The search covers 10 films with (11-20) faces. Target: an ionisation energy of 5.66 eV, tolerance 0.07 eV. Each candidate is calculated separately with LDA in SIESTA. The crystal structures were relaxed beforehand with a different method, PBE.

Band gap for each candidate, from earlier calculations:

| candidate | crystal structure | film | band gap (eV) |
|---|---|---|---|
| InAs(11-20) | wurtzite | 4.4 Å | 1.81 |
| Sr2H3I(11-20) | P-3m1 | 6.4 Å | 2.54 |
| Ga2AsP(11-20) | R3m | 4.0 Å | 1.77 |
| InAlN2(11-20) | P3m1 | 6.7 Å | 1.16 |
| HfAl2PbO6(11-20) | P-3m1 | 3.5 Å | 2.68 |
| CaIF(11-20) | P6_3/mmc | 11.0 Å | 3.75 |
| ZrCdSeC(11-20) | P3m1 | 6.0 Å | 1.15 |
| SnPbSeS(11-20) | R3m | 6.4 Å | 0.50 |
| Al2InN3(11-20) | P3m1 | 4.9 Å | 0.75 |
| CaGaGeH(11-20) | P3m1 | 4.2 Å | 0.54 |

The choice of candidate follows a trend seen in earlier results for films with (11-20) faces. There, a larger band gap mostly comes with a higher ionisation energy. The search starts with ZrCdSeC(11-20), which gives 3.56 eV. The last value is too low. Moving to a larger band gap, the next candidate is CaIF(11-20), with 3.75 eV. It gives 5.68 eV. This crystal meets the target of 5.66 eV within tolerance. The search ends after two runs.